**Finding the thickness of a film with (110) faces at which RuSi (CsCl type) has a given work function**

The task is to find the thickness of a film with (110) faces at which RuSi (CsCl type) has a work function of 4.85 eV. A deviation of 0.01 eV is allowed. Each run is a calculation with PBE, done in VASP. The allowed settings are 4.2, 6.2, 8.3 and 10.4 Å. We cannot run a calculation at any other setting.

At 10.4 Å, the first calculation gives 4.89 eV. Since the first run sits at the end of the range and gives a value that is too high, only one direction is open. We try 6.2 Å. This gives 4.85 eV. The result lies within the tolerance. We are done after two runs.